The question is which share of Au replaced by Ag gives MgAu (CsCl type) a lattice parameter a of 3.2776 Å, within 0.0020 Å. It was answered by calculations with PBE+D4 in CP2K 2026.2. Bear in mind that we can only look at 0, 25, 50, 75 and 100 %, since those are the settings for which runs can be done here.

A first calculation at 25 % yields 3.2834 Å.

The result lies above the target. To learn which way to move, a second run was made at 0 %, and it gives 3.2776 Å. That is close enough to the target of 3.2776 Å, and the search ends.